The aim is to find the biaxial strain in the (110) plane that brings the in-plane stress of ThAl2Au2 (P4/nmm) to -2.4 GPa, within 0.3 GPa. We answer this with r2SCAN in the unnamed plane-wave code. The available settings are limited to -1.5, -0.75, +0.75 and +1.5 %.

The first run, at -0.75 %, gives -1.5 GPa. The current value is too high. Since more stretching needs more tensile stress, the next run uses -1.5 % and gives -3.0 GPa. Between -1.5 % and -0.75 %, two adjacent settings, the result passes the target of -2.4 GPa, but neither run lands within the tolerance. We report -1.5 % as the closest, with -3.0 GPa. Linear interpolation places the target at about -1.20 %.